Using LAMMPS with Stillinger-Weber, we looked for the strain along [1-100] under uniaxial stress at which Zn5Te3S2 (R3m) attains a volume per atom of 24.899 Å³, accepting results within 0.007 Å³. Runs are available at -2.25, -1.5, -0.75 and 0 % and at no other settings.

The first run, at 0 %, gives 25.003 Å³. The value so far is too high. Since stretching a crystal usually gives it more volume, the next run moved to −1.5 %, which gave 24.897 Å³. The result falls within the tolerance, so this setting is the one we keep.